# Strain along [0001] under uniaxial stress required for a specified volume per atom in Ti4MoN5 (R-3m)

Objective: find the strain along [0001] under uniaxial stress at which the volume per atom of Ti4MoN5 (R-3m) reaches 9.46 Å³, within 0.01 Å³. Method: PET-OMAD-S calculations in UPET. Runs are available only at the following settings: -3, -1.5, 0, +1.5 and +3 %.

A first calculation at -3 % returns 9.31 Å³.
Value so far: too low. Known behaviour: stretching a crystal usually gives it more volume. Next setting: 0 %, result 9.39 Å³.
From a straight line through the two latest results, the target falls at roughly +2.6 %. The closest available setting is +3 %. It yields 9.47 Å³.
This is within tolerance of the target, and the search ends.